This brief seeks the share of In replaced by Ga that brings the Young's modulus of InAs (zinc blende) to 85.6 GPa within 2.0 GPa, using r2SCAN in the unnamed code. No settings other than 0, 25, 50, 75 and 100 % are available for calculation.

The first run, at 50 %, gives 91.3 GPa. This lies above the target, and one point gives no direction. A second run at 0 % returns 72.4 GPa. A straight line through the last two runs reaches the target at about 35 %. The nearest available setting is 25 %, which gives 81.9 GPa. The target of 85.6 GPa sits between the results for 25 % and 50 %, two neighbouring settings, and neither is close enough. 25 % gives the nearer value, 81.9 GPa. A linear fit between the two suggests about 35 %.